At which biaxial strain in the (100) plane does the volume per atom of Hf3SiO8 (Immm) come to 11.25 Å³, within 0.02 Å³? Calculations with LAK in VASP 6.6.1 are used to answer this. Calculations are available only at the following settings: -2.25, -1.5, -0.75 and 0 %.

The search starts at 0 %, with a result of 11.37 Å³. It is known that stretching a crystal usually gives it more volume. As the value was too high, the search moved to -1.5 %, and the result was 11.13 Å³. Linear estimation from the last two runs places the target near -0.75 %. The closest available setting, -0.75 %, gives 11.25 Å³. The result agrees with the target of 11.25 Å³ within the tolerance, so no further runs were made.